Which of these 17 crystals that contain bromine reaches a mean nearest-neighbour distance of 2.42 Å within 0.05 Å? Running them in turn with PET-MAD-S 1.6 in UPET.

Known mean atomic mass for each candidate:

```
candidate           structure  mean atomic mass (u)
Rb6Br5Cl                 C2/m                 78.98
LiPbBr3      cubic perovskite                 90.77
CsPbBr3                I4/mcm                115.96
Rb2Na2PBr                P4mm                 54.63
Zn4PTe2Br                Pmm2                 78.45
Cu2PBr                    R3m                 59.49
Rb3BrCl2                P-6m2                 67.87
Rb2SnBr6                Fm-3m                 85.45
CsPbIBr2                 Pmmm                125.36
InBr                CsCl type                 97.36
Zn6As3BrCl2              P31m                 63.99
Cu4BrCl3                 P3m1                 55.05
NaBr                rock salt                 51.45
CsTlIBr                P4/mmm                136.02
Sn2BrNF4                 Pmmm                 50.92
Ag2BrF                   R-3m                 78.66
Ag2BrF                   Amm2                 78.66
```

We pick using a trend seen before in crystals that contain bromine. Those with a higher mean atomic mass mostly have a larger mean nearest-neighbour distance. The trend is not assumed beyond crystals that contain bromine. First candidate: InBr. Mean nearest-neighbour distance: 3.44 Å. Too high. Next comes Sn2BrNF4, whose mean atomic mass is lower at 50.92 u. Its result is 2.14 Å. Linear estimate: mean atomic mass near 60.92 u. Nearest remaining candidate is Cu2PBr, at 59.49 u. Got 2.26 Å. From the last two results, a straight line points to a mean atomic mass of about 70.92 u. Ran Rb3BrCl2 (67.87 u): 3.33 Å. Linear estimate for mean atomic mass: 60.74 u. Zn6As3BrCl2 is closest among those left, with 63.99 u. Value 2.42 Å. The crystal we looked for is found. The search ends.